Task: determine the biaxial strain in the (001) plane for which the minimum direct gap of Y2Sc3InN6 (Cm) equals 0.42 eV to within 0.01 eV, using PBE calculations in VASP. We may carry out runs at -3.6, -2.4, -1.2 and 0 % and at no intermediate or additional settings.

The first run, at 0 %, gives 0.64 eV. The first run, at the outermost setting, gave a value that is too high. With that, the search can only move in one direction. Next comes −2.4 %, with a result of 0.51 eV. Linearly, the target would lie at about −4.1 %. The closest setting available is −3.6 %. It gives 0.41 eV. The result agrees with the target of 0.42 eV within the tolerance, so no further runs are needed.

The runs described above are collected in the following table, in the order they were performed.

| strain (%) | minimum direct gap (eV) |
|---|---|
| 0 | 0.64 |
| −2.4 | 0.51 |
| −3.6 | 0.41 |